# Pressure needed for a target lattice parameter c of LuNbO4 (P-4m2)

Aim: find the pressure at which the lattice parameter c of LuNbO4 (P-4m2) reaches 5.03 Å, within 0.01 Å. Calculations with WC in Quantum ESPRESSO answer this. The choice of setting is limited to 0, 5, 10 and 20 GPa.

Start at 0 GPa. The run gives 5.24 Å. The value is too high. We know that pressure usually shortens the lattice parameters. So we move to 5 GPa. The result is 5.17 Å. Right direction, too short a step. Next run further on, at 10 GPa: 5.11 Å. A linear estimate from the last two runs gives about 16.7 GPa. The run is made at 20 GPa, the nearest setting. Result: 5.02 Å. The target 5.03 Å is met within the tolerance. The search ends here.